We looked for a crystal with a density of 6.7 g/cm³, give or take 0.1 g/cm³, among 11 crystals of space group C2/m that contain sulfur. Candidates were calculated one by one with PET-MAD-S 1.6+D3(BJ) in UPET.

The candidates and their known values of mean atomic mass are listed below.

| candidate | mean atomic mass (u) |
|---|---|
| Ga3SeS2 | 58.71 |
| HfPtS4 | 83.64 |
| ZrSn3Se2S6 | 66.47 |
| GeSnSe2S2 | 68.90 |
| Hf2TiS6 | 66.36 |
| Li2ScBiS4 | 49.51 |
| Ti2Sn3S10 | 51.50 |
| ZrHfS4 | 66.33 |
| Li2LaBiS4 | 61.25 |
| Hf3Se2S4 | 91.29 |
| Li2YBiS4 | 55.00 |

For crystals of space group C2/m that contain sulfur, earlier results point to a rule: a higher mean atomic mass usually means a higher density. That guides the choice of candidates.

1. Starting with Li2ScBiS4, we get 4.3 g/cm³.
2. Since that is too low, we pick HfPtS4, whose mean atomic mass is higher at 83.64 u. Its result is 6.7 g/cm³.

So this is the crystal we were looking for.